The task is to find the biaxial strain in the (010) plane at which BaCaTi2O6 (Amm2) has a density of 5.11 g/cm³, within 0.02 g/cm³. I use r2SCAN in VASP 6.6.1 for the calculations. You can choose among -3, -1.5, 0, +1.5 and +3 %, since these are the settings at which runs can be done.

At 0 %, the first result is 5.00 g/cm³.

The current result is too low. I use the fact that stretching a crystal usually lowers its density to choose the side, and run -3 %. The result is 5.23 g/cm³.

According to a linear estimate from the last two runs, about -1.4 % should hit the target. The nearest available choice is -1.5 %. It yields 5.12 g/cm³.

This is within the tolerance of the target, so I stop here after three runs.